## Finding the biaxial strain in its plane that gives Sb4Te3Se3 (single layer) a target electron affinity

This workflow looks for the biaxial strain in its plane that brings the electron affinity of Sb4Te3Se3 (single layer) to 4.696 eV, with a tolerance of 0.040 eV. The calculations use rSCAN in VASP. Before these calculations, the structures had been relaxed with a different method, PBE. Calculations are possible at -3, -1.5, 0, +1.5 and +3 %. Settings in between these values are not covered.

Starting at -3 %, the calculation returns 4.482 eV. Because the first run was made at an extreme setting and came out too low, every remaining choice lies on one side of it. The workflow therefore moves to -1.5 %, and this run returns 4.669 eV. This result is within the tolerance, so the search ends here.